In this search, the setting that changes is the share of Se replaced by S, and the goal is a lattice parameter a of 15.87 Å for MgCd4HgSe6 (Cm), within 0.04 Å. All runs use PBEsol in VASP. The calculations can only be carried out at a fixed set of settings, namely 0, 33.3, 50, 83.3 and 100 %.

We begin at 100 %, which gives 15.14 Å. The first run already used a setting at one end of the available range, and its result came out too low. That leaves only settings on one side to try, so the next run uses 50 %. It gives 15.50 Å. Continuing in the same direction, to 33.3 %, gives 15.62 Å, since the previous step had not gone far enough. Still short of the target, we push on to 0 %. The run there yields 15.85 Å. With this, the target of 15.87 Å is met within the tolerance, and no further runs are needed.

Taken together, the runs described above look like this, listed in the order they were performed.

| share replaced (%) | a (Å) |
|---|---|
| 100 | 15.14 |
| 50 | 15.50 |
| 33.3 | 15.62 |
| 0 | 15.85 |